### Finding the biaxial strain in the (100) plane that gives Ca3Zr3Sn2C2 (P-4m2) its target strain normal to the plane

At which biaxial strain in the (100) plane does the strain normal to the plane of Ca3Zr3Sn2C2 (P-4m2) come to 0.293 %, within 0.040 %? We answer this with PBEsol runs in GPAW 26.7.0. We can run the calculations only at -1, -0.5, +0.5 and +1 %.

The run at -1 % gives 0.413 %. We know that a crystal that is stretched in a plane usually gets thinner across it. With the value too high, the next setting is +0.5 %, and it returns -0.203 %.

We fit a straight line to the last two runs, which hits the target near -0.71 %. The run at -0.5 %, closest to that, gives 0.205 %. Between the neighbouring settings -1 % and -0.5 %, the result passes 0.293 %, but neither run lands within the tolerance. The closest setting is -0.5 % with 0.205 %. A linear estimate places the target at roughly -0.71 %.